Setting share of Na replaced by K to obtain a target mean nearest-neighbour distance for Na3SbS4 (I-43m)

For Na3SbS4 (I-43m), the share of Na replaced by K was sought at which the mean nearest-neighbour distance equalled 2.655 Å to within 0.004 Å. The runs used r2SCAN in GPAW 26.7.0. The set of settings at which runs could be made was restricted to 0, 33.3, 66.7 and 100 %.

The search began at 66.7 %, which gave 2.626 Å. The value was below the target. Since one run gave no direction, a second run followed at 100 %, giving 2.655 Å. This was within the tolerance of the target, and the search ended after two runs.